The biaxial strain in the (100) plane is to be found at which Nb3W (P4/mmm) has a density of 10.87 g/cm³, within 0.01 g/cm³. Calculations are done with PW91 in VASP. Only the settings -0.8, 0, +0.8 and +1.6 % can be used for runs.

First, +0.8 % is tried, giving 10.83 g/cm³.

So far the result is too low. It is known that stretching a crystal usually lowers its density. The next setting was therefore 0 %, which gave 10.87 g/cm³.

The target is reached within the tolerance, and the search is stopped.